## Progress on screening crystals of three elements by mean nearest-neighbour distance

This search goes through 11 crystals of three elements looking for a mean nearest-neighbour distance of 2.7277 Å, within 0.0400 Å. We run PET-OMat-S in UPET on one candidate at a time.

Each candidate's mean atomic mass is known in advance, and the list is below.

| candidate | mean atomic mass (u) |
|---|---|
| YAl5N6 (C2/m) | 25.7 |
| GeSnSe2 (Pm) | 87.3 |
| ZrVO4 (Pc) | 34.4 |
| TaWMo (I4mm) | 153.6 |
| BaMg2Sb2 (Cmc2_1) | 85.9 |
| CdSO4 (Pmn2_1) | 34.7 |
| Fe4Ni3Pt (P4/mmm) | 74.3 |
| CuRhO2 (R-3m) | 49.6 |
| Sc2H2C (I-4m2) | 20.8 |
| WMo2N3 (P-3m1) | 69.6 |
| BaPd2As2 (Fmmm) | 100.0 |

We lean on earlier results for crystals of three elements, in which a higher mean atomic mass mostly goes together with a larger mean nearest-neighbour distance.

We began with BaPd2As2, whose mean nearest-neighbour distance comes out at 2.7760 Å. To bring the value down to the target, we chose a crystal with a lower mean atomic mass, namely GeSnSe2 at 87.3 u. The result is 2.7119 Å. This crystal meets the target of 2.7277 Å, which completes the search.